# Adjustment of pressure to set the Fermi velocity of Au (fcc)

Sought: the pressure that gives Au (fcc) a Fermi velocity of 13.521 ×10⁵ m/s ± 0.010 ×10⁵ m/s. Method: PBE. Program: Quantum ESPRESSO 7.5. Calculations are available only at 0, 2, 4 and 8 GPa.

Run 1: 0 GPa, result 13.315 ×10⁵ m/s.

The value from the first run, taken at the outermost setting, was too low. This left one side of the range open, and 4 GPa was tried next, with the result 13.423 ×10⁵ m/s.

A straight line through the last two results puts the target near 7.6 GPa. At 8 GPa, the nearest setting available, the value is 13.525 ×10⁵ m/s.

This is within the tolerance of the target, and the search ends.